I look for the thickness of a film with (10-10) faces that gives TiNbAlC (P-3m1) a mean nearest-neighbour distance of 2.2601 Å, within 0.0020 Å. Method: PET-OMat-S, run in UPET. The available settings are 5.3, 8, 10.6 and 13.3 Å, and nothing in between.

Starting point 10.6 Å. Result: 2.2873 Å.

The value is too high, and one run gives no direction. Second run at 8 Å: 2.2683 Å.

Closer, not there yet. I continue to 5.3 Å and get 2.2609 Å.

This is close enough to 2.2601 Å. The search ends after three runs.

Below are all runs, in the order in which I ran them.

```
thickness (Å)  mean nearest-neighbour distance (Å)
10.6                                        2.2873
8                                           2.2683
5.3                                         2.2609
```